Selecting from crystals that contain mercury by their longitudinal speeds of sound

This section searches 13 crystals that contain mercury for one with a longitudinal speed of sound of 2.97 km/s, to within 0.09 km/s. Candidates are calculated one at a time with PET-OMAD-S in UPET.

Earlier calculations provide the mean nearest-neighbour distance of each candidate, and the table below summarises them.

```
candidate      structure  mean nearest-neighbour distance (Å)
Zn2HgS3             P3m1                                2.349
Hg2TeS               R3m                                2.610
MgZn4HgSe2S4          Cm                                2.372
LaHg3         Cu3Au type                                3.306
Hg4Se3S            P-4m2                                2.616
Cu2HgBr4           I-42m                                2.449
Hg2SeS              P3m1                                2.570
Li2HgI4            P-42m                                2.746
HgF2            fluorite                                2.396
CdHgTeS              R3m                                2.608
Zn2HgSe2S          I-4m2                                2.430
BeHgS2               R3m                                2.189
KNaHgTe2           P-4m2                                3.068
```

Earlier results suggest a useful rule for crystals that contain mercury: where the mean nearest-neighbour distance is larger, the longitudinal speed of sound is mostly lower. The search followed this rule in choosing candidates.

The first calculation is made for MgZn4HgSe2S4 and gives 4.40 km/s.

This is too high, so a crystal with a larger mean nearest-neighbour distance is tried next: KNaHgTe2, whose mean nearest-neighbour distance is 3.068 Å. It gives 2.57 km/s.

With the result too low, Hg4Se3S is chosen next for its smaller mean nearest-neighbour distance of 2.616 Å. It gives 2.96 km/s.

This value meets the target within the tolerance, so this crystal is the one being looked for.